Identification of a crystal with a prescribed bulk modulus among crystals that contain barium

Among 11 crystals that contain barium, the one with a bulk modulus of 89.9 GPa, within 5.0 GPa, is sought. The bulk modulus is calculated for one candidate at a time with MACE-MPA-0 in MACE 0.3.16. The following table lists the formation energy of the candidates as determined in earlier calculations.

| candidate | formation energy (eV/atom) |
|---|---|
| Ba2TaSnO6 (Fm-3m) | -2.694 |
| KBa2Na3Sn2O8 (P1) | -1.903 |
| BaSrTiNbO6 (Pmmm) | -3.091 |
| Ba3HfSn2O9 (P4/mmm) | -2.730 |
| BaSrZn2Ge2 (P-6m2) | -0.506 |
| Ba2TiSiO6 (Fm-3m) | -2.956 |
| Ba3Ru2SnO9 (P-3m1) | -1.988 |
| BaZrAl4Si4 (P2/m) | -0.202 |
| BaCuO2 (Pmma) | -1.680 |
| BaSrI2O (Ima2) | -2.320 |
| BaGeO3 (P6_3mc) | -2.309 |

Candidates were chosen with reference to earlier results for crystals that contain barium, which show that a higher formation energy mostly goes with a lower bulk modulus.

Starting with KBa2Na3Sn2O8, a value of 50.2 GPa is obtained. This result is too low, so a crystal with a lower formation energy is taken next: Ba2TaSnO6, with a formation energy of -2.694 eV/atom. It gives 91.0 GPa. This is within the tolerance of the target, 89.9 GPa, and this crystal is therefore identified as the one sought. The search ended after two runs.